At what pressure does the volume per atom of Al2CuIr (P4/mmm) come to 13.201 Å³, within 0.030 Å³? Calculations with PBE in Quantum ESPRESSO answer this. The computed data cover only the settings 0, 2, 4 and 8 GPa.

A first calculation at 0 GPa yields 13.522 Å³.

The value so far is too high. Since pressure lowers the volume per atom, the next run uses 2 GPa, which gives 13.364 Å³.

By a straight line through the two latest runs, the target lies at about 4.1 GPa, so 4 GPa is next, giving 13.216 Å³.

As this lies within the tolerance, no further runs are needed. The search took three runs.